Out of 10 crystals of space group P3m1, we want the one with a Debye temperature of 258 K within 7 K. The Debye temperature comes from PET-OMAD-S calculations in UPET, done candidate by candidate.

The candidates and their known mean atomic mass are listed in the table below.

```
candidate   mean atomic mass (u)
In3AsPN                       77
ZrSiGeC                       51
Zn2HgTeSe2                   103
Zn2Hg2TeS3                    94
CdSn2Se2S                     90
GaInSbP                       84
Al3SbAsP                      51
ZrHf2C2N                      81
AlAgS2                        50
Al2GaBiAs2                    80
```

Among crystals of space group P3m1, a higher mean atomic mass mostly goes with a lower Debye temperature, according to earlier results. This tells us where to look first.

The first candidate is Al3SbAsP. Its Debye temperature comes out as 348 K. The result is above the target. We move to a higher mean atomic mass and pick In3AsPN (77 u), which gives 260 K. This is within the tolerance, so the search ends with this crystal after two runs.